Au (fcc): the pressure needed for a target lattice parameter a

Calculations with EAM in LAMMPS 22 Jul 2025 determine at which pressure the lattice parameter a of Au (fcc) reaches 4.040 Å, to within 0.003 Å. The accessible settings are limited to 0, 2, 4 and 8 GPa.

The search starts at 0 GPa, which gives 4.070 Å. The value so far is too high. Since pressure usually shortens the lattice parameters, the next run uses 2 GPa, which gives 4.055 Å. The linear estimate from the last two runs is about 4.0 GPa. The closest setting available is 4 GPa, which gives 4.041 Å. The value falls within the tolerance, and no further runs are needed.

The runs, in the order performed, are as follows.

```
pressure (GPa)  a (Å)
0               4.070
2               4.055
4               4.041
```